**Screening crystals of space group Pmc2_1 that contain silicon for a specified density**

Which of 12 crystals of space group Pmc2_1 that contain silicon has a density of 11.159 g/cm³, within 0.400 g/cm³? To find out, the density was calculated for one candidate after another with PBEsol in VASP. For each candidate, the known mean atomic mass is shown in the table below.

```json
[
  {"candidate": "Mg3NiSi2O8", "mean atomic mass (u)": 22.55},
  {"candidate": "Ir4Si3Ge", "mean atomic mass (u)": 115.72},
  {"candidate": "NbIr2MoSi2", "mean atomic mass (u)": 104.91},
  {"candidate": "Pd2SiGe", "mean atomic mass (u)": 78.39},
  {"candidate": "HfWSi2", "mean atomic mass (u)": 104.62},
  {"candidate": "Pt2SiPb", "mean atomic mass (u)": 156.36},
  {"candidate": "TiIrSi2", "mean atomic mass (u)": 74.06},
  {"candidate": "TiCo2MoSi2", "mean atomic mass (u)": 52.98},
  {"candidate": "SrTiSi2", "mean atomic mass (u)": 47.91},
  {"candidate": "Ni4Si3Ge", "mean atomic mass (u)": 48.96},
  {"candidate": "HgSiH2O4", "mean atomic mass (u)": 36.84},
  {"candidate": "ZrSiO4", "mean atomic mass (u)": 30.55}
]
```

Earlier results for crystals of space group Pmc2_1 that contain silicon show that those with a higher mean atomic mass mostly have a higher density, and this was used to guide the choice of candidates.

1. The calculation for Mg3NiSi2O8, the first candidate, gives 3.662 g/cm³.
2. The result falls short of the target, so HfWSi2 was chosen for its higher mean atomic mass (104.62 u). It gives 11.364 g/cm³.

The result is within the tolerance of the target, which means this is the crystal being looked for. The search took two runs.